## Picking from crystals of three elements by volume per atom

11 crystals of three elements. Looking for a volume per atom of 17.3 Å³ (within 0.5 Å³). One calculation per candidate, PET-OMAD-S in UPET.

Mean atomic mass for all candidates, known beforehand:

\begin{tabular}{lrr}
\hline
candidate & structure & mean atomic mass (u) \\
\hline
MoPbS4 & Cmmm & 72 \\
GaAlSb2 & R3m & 85 \\
Sr4SeO3 & Pm-3m & 60 \\
Si2SnC & Cm & 47 \\
LaOs4As12 & Im-3 & 106 \\
Y3Si2I & P-3m1 & 75 \\
AlSbN2 & R-3m & 44 \\
GeSn2C & R3m & 81 \\
Zn2SeS & P4/mmm & 60 \\
CsSrCl3 & cubic perovskite & 65 \\
In2CdSe4 & I-4 & 94 \\
\hline
\end{tabular}

We pick using a trend seen before in crystals of three elements. Those with a higher mean atomic mass mostly have a larger volume per atom. The trend is not assumed beyond crystals of three elements.

1. LaOs4As12 first. Result: 18.3 Å³.
2. Over target, so lower mean atomic mass next. Candidate In2CdSe4, mean atomic mass 94 u. Result: 28.2 Å³.
3. In2CdSe4 does not follow the rule. Other factors besides mean atomic mass matter. Going on. Over target, so lower mean atomic mass next. Candidate CsSrCl3, mean atomic mass 65 u. Result: 35.3 Å³.
4. CsSrCl3 breaks the trend. Cannot rely on mean atomic mass alone. Search goes on. Over target, so lower mean atomic mass next. Candidate Si2SnC, mean atomic mass 47 u. Result: 17.4 Å³.

That matches the target of 17.3 Å³. This is the crystal we looked for.